Target: formation energy of -3.70 eV/atom ± 0.10 eV/atom among 13 crystals of four elements. Candidates are calculated one by one with LDA in VASP. Candidates with their known mean atomic mass:

```
candidate           mean atomic mass (u)
CdCuPF (P-6m2)                      56.5
Al2Ga3As2P3 (Cm)                    50.6
Al4Cd2Se7S (R3m)                    65.5
BaCaZr2O6 (Pmm2)                    45.6
Sr2TiNbSe6 (P-3m1)                  79.0
Sr2TaSnO6 (P4/mmm)                  57.1
VWTe2S2 (P3m1)                      92.4
PtSnSe2S2 (Pm)                      89.3
Ca2TaAlO6 (P4/mmm)                  38.4
LiGaCdPt (F-43m)                    96.0
Cs2GePbI6 (Pmc2_1)                 130.7
LiCdCo4Au2 (Pmmm)                   93.6
Ca2ZrPbO6 (P4/mmm)                  47.5
```

The choice of candidates follows a trend seen earlier for crystals of four elements. Those with a higher mean atomic mass mostly have a higher formation energy.

First candidate: VWTe2S2, formation energy -0.59 eV/atom.

Above target. Next is BaCaZr2O6, with a lower mean atomic mass of 45.6 u: -3.64 eV/atom.

This crystal meets the target within the tolerance. The search stops here.